For AlInAsP (Pmm2), I look for the strain along [100] under uniaxial stress at which the uniaxial stress comes to -2.1 GPa, within 0.2 GPa, using PBEsol in VASP. Keep in mind that the setup allows -2, -1, +1 and +2 % and nothing else.

I start at +2 % and get 1.8 GPa. At this point the result is too high, and more stretching needs more tensile stress. That points to +1 %, and the run there gives 0.9 GPa. The linear estimate from the last two runs puts the target at about -2.3 %. At -2 %, the closest setting I can use, the value is -2.0 GPa. It falls within the tolerance, which ends the search after three runs.